Screening crystals that contain lithium by maximum zone-centre phonon frequency without LO shift

The aim is to find, among 8 crystals that contain lithium, one with a maximum zone-centre phonon frequency without LO shift of 445 cm⁻¹ ± 10 cm⁻¹. Candidates are calculated one by one with PBEsol in VASP 6.6.1.

For each candidate, the volume per atom from earlier calculations is shown in the table.

| candidate | volume per atom (Å³) |
|---|---|
| Li2CdSi (Heusler) | 15.31 |
| LiAg2 (P6/mmm) | 16.93 |
| Li3AgSe2 (R-3m) | 16.94 |
| Li2TiO3 (Immm) | 8.49 |
| Li2GaPt (F-43m) | 13.40 |
| LiAuI2 (R3m) | 31.88 |
| Li2HgSiTe4 (I-42m) | 29.71 |
| Li2TiN2 (P-3m1) | 8.68 |

Earlier results for crystals that contain lithium show that those with a larger volume per atom mostly have a lower maximum zone-centre phonon frequency without LO shift. This guides the choice.

Li2TiN2 is calculated first. The maximum zone-centre phonon frequency without LO shift is 688 cm⁻¹. The value is above the target, so we pick a larger volume per atom. Li3AgSe2 has 16.94 Å³ and gives 444 cm⁻¹. This crystal is the one that was looked for.